To find the biaxial strain in the (001) plane at which BaAsF (Cmcm) has a density of 5.221 g/cm³ (within 0.010 g/cm³), I ran a series of PET-MAD-S 1.6 calculations with UPET 0.3.1. Only -2, -1, 0, +1 and +2 % are available as settings for the runs.

A first calculation at 0 % comes out at 5.354 g/cm³.

At this point the result is too high. We know that stretching a crystal usually lowers its density, so the search moves to +1 %, and that run gives 5.279 g/cm³.

From a straight line through the last two runs, the target should be met at around +1.8 %. The closest setting is +2 %, and it gives 5.215 g/cm³.

That falls within the tolerance, so no further runs are needed.

To keep track of everything, I have put all the runs in one table, in the order they were done.

```json
[
  {"strain (%)": 0, "density (g/cm³)": 5.354},
  {"strain (%)": 1, "density (g/cm³)": 5.279},
  {"strain (%)": 2, "density (g/cm³)": 5.215}
]
```